This search varies the thickness of a film with (100) faces for Zr2N (rutile). The target is a mean nearest-neighbour distance of 2.223 Å, give or take 0.001 Å. The calculations use CHGNet 0.3.0 in the chgnet package. We can run at 5.4, 8.1, 10.7 and 13.4 Å. No other settings are possible.

First run: at 5.4 Å, the value is 2.209 Å.

The first run sat at the edge of the available settings. Its value came out too low. All remaining candidates lie on one side, and 10.7 Å is next. It yields 2.228 Å.

Since the target falls between the results at 5.4 Å and 10.7 Å, 8.1 Å comes next. There the value is 2.223 Å.

The tolerance is met, so the search ends. It took three runs in total.

All runs described above are listed here in order.

| thickness (Å) | mean nearest-neighbour distance (Å) |
|---|---|
| 5.4 | 2.209 |
| 10.7 | 2.228 |
| 8.1 | 2.223 |